# Which of the crystals that contain nickel has the wanted transverse speed of sound

The question is which of 14 crystals that contain nickel has a transverse speed of sound of 3.10 km/s, within 0.06 km/s. We calculate the transverse speed of sound one candidate at a time, with PBEsol in the unnamed code.

The following table shows the mean atomic mass, which is known for every candidate.

| candidate | mean atomic mass (u) |
|---|---|
| NiAgSn2 (P-3m1) | 101.00 |
| Ti2NiW (P4/mmm) | 84.57 |
| NiPdSn4 (P4/mmm) | 106.66 |
| TiZnNi3SiO8 (R3m) | 31.81 |
| NiCuRu2 (P3m1) | 81.09 |
| Nb2CoNi2Si4 (P3m1) | 52.72 |
| Hf2Ni3S2 (R-3m) | 85.31 |
| GaNi7P2 (I4/mmm) | 54.25 |
| In2Ni3Sb (P6/mmm) | 87.91 |
| NbNi4P2 (P4_2/mnm) | 55.66 |
| Al3CoNiPt (P4mm) | 65.61 |
| NiPdSi2 (Pmm2) | 55.32 |
| Ni4W (I4/m) | 83.72 |
| Al3NiCuIr (P4mm) | 65.90 |

Among crystals that contain nickel, a higher mean atomic mass has mostly gone with a lower transverse speed of sound in earlier results. We use this to decide which candidate to try.

Our first choice is TiZnNi3SiO8. The result is 3.54 km/s.

We are above the target, so we move to a higher mean atomic mass and take Nb2CoNi2Si4 (52.72 u). The result is 3.05 km/s.

That matches the target of 3.10 km/s, so this crystal is the one sought.